Task: find the strain along [1-100] under uniaxial stress at which the mean nearest-neighbour distance of InAs (wurtzite) reaches 2.663 Å, within 0.001 Å. Calculations with PBE in GPAW answer this. Runs are possible only at -2, -1, 0, +1 and +2 %.

At 0 %, the first result is 2.671 Å. Current value: too high. It is known that stretching a crystal usually moves its atoms apart. Accordingly, -1 % comes next and gives 2.662 Å. This lies within the tolerance. Done in two runs. By interpolation between runs, about -0.89 % would give exactly 2.663 Å.